### Screening crystals of space group Pmc2_1 by volume per atom

Among 10 crystals of space group Pmc2_1, which one reaches a volume per atom of 11.123 Å³, to within 0.200 Å³? Candidates are calculated one by one with r2SCAN in VASP.

Each candidate's mean atomic mass is already available and appears in the table below.

| candidate | mean atomic mass (u) |
|---|---|
| HfTi3Si4 | 54.3 |
| NiPdGe2 | 77.6 |
| GaInN2 | 53.1 |
| AlGaBi2 | 128.7 |
| ScInN2 | 46.9 |
| InBPN | 42.7 |
| Zn3MoN4 | 43.5 |
| CoNi3Si2 | 48.5 |
| ZrHfMo2Si2 | 86.3 |
| CdTiO3 | 41.7 |

For crystals of space group Pmc2_1, earlier results suggest that a higher mean atomic mass mostly goes with a larger volume per atom, and the choice of candidates follows this.

Starting with ZrHfMo2Si2, the volume per atom is 16.649 Å³.

Above target. The next choice is HfTi3Si4, with a lower mean atomic mass of 54.3 u, giving 15.352 Å³.

Too high, so I pick CdTiO3, whose mean atomic mass is lower at 41.7 u. Its result is 11.081 Å³.

That matches the target of 11.123 Å³, and the search stops after three runs.